Using PBEsol in VASP, I looked for the share of Si replaced by Pb at which the band gap of HfNiSi (half-Heusler) equals 0.411 eV to within 0.020 eV. Only the following settings could be computed: 0, 25, 50, 75 and 100 %.

I started at 100 % and got 0.243 eV.
Because I had started at an extreme setting and fallen short, there was only one direction left to go. I moved to 75 % and obtained 0.347 eV.
The linear estimate from the last two runs is about 60 %. The nearest setting I can use is 50 %, which gives 0.414 eV.
That result lies within the tolerance, so three runs were all it took.